**Matching a required minimum direct gap within a set of crystals of space group P4/nmm**

Calculations with r2SCAN in VASP were run on one candidate at a time to find which of 8 crystals of space group P4/nmm had a minimum direct gap of 1.9 eV, within 0.1 eV. Before these calculations, the structures had been relaxed with r2SCAN+rVV10. For each candidate, the mean atomic mass was known beforehand:

| candidate | mean atomic mass (u) |
|---|---|
| ZnSe | 72 |
| AgPbBrO | 103 |
| MgSnO2 | 44 |
| MgSnSe2 | 75 |
| MgSnS2 | 52 |
| SnSe | 99 |
| CdPbO2 | 88 |
| CdGeO2 | 54 |

Candidates were picked using a trend seen in earlier results for crystals of space group P4/nmm, where those with a higher mean atomic mass mostly showed a smaller minimum direct gap.

For the first candidate, ZnSe, the calculated minimum direct gap was 2.1 eV.

The result was above the target, so the next candidate had a higher mean atomic mass. This was CdPbO2 (88 u), which gave 1.9 eV.

This crystal was within the tolerance of the target, and the search ended after two runs.